CaZn2Sb2 (P-3m1): determination of the pressure required for a specified volume per atom

This memo sets out a search for the pressure giving CaZn2Sb2 (P-3m1) a volume per atom of 24.25 Å³ within 0.03 Å³, using PBEsol calculations in the unnamed code. For this study, calculations are possible at 0, 0.5, 1 and 1.5 GPa and at no other setting.

We began at 0 GPa, which gives 24.74 Å³. It is known that pressure lowers the volume per atom. As the present value is too high, the next run uses 0.5 GPa, which returns 24.50 Å³. A straight line through the last two runs suggests 1.02 GPa. The nearest setting that can be used is 1 GPa, giving 24.27 Å³. That lies within tolerance, and no further runs are needed.

The table below lists each run in turn, from first to last.

```
pressure (GPa),volume per atom (Å³)
0,24.74
0.5,24.50
1,24.27
```